Search for the biaxial strain in the (001) plane that brings the mean nearest-neighbour distance of BaTiAg2Se4 (I222) to 2.5814 Å, within 0.0004 Å, using PET-MAD-S 1.6 calculations in UPET 0.3.1. Calculations are limited to the settings -2, -1, 0, +1 and +2 %.

First run at 0 %: 2.5766 Å. As the value is too low and stretching a crystal usually moves its atoms apart, the search moves to +2 %. This gives 2.5822 Å.

The target lies between the results at 0 % and +2 %, so next run at +1 %, between the two: 2.5802 Å. Result: no setting found. +1 % and +2 % bracket the target of 2.5814 Å but both miss it by more than the tolerance, and no setting lies between them. Best is +2 % (2.5822 Å). Linear estimate for the target: about +1.6 %.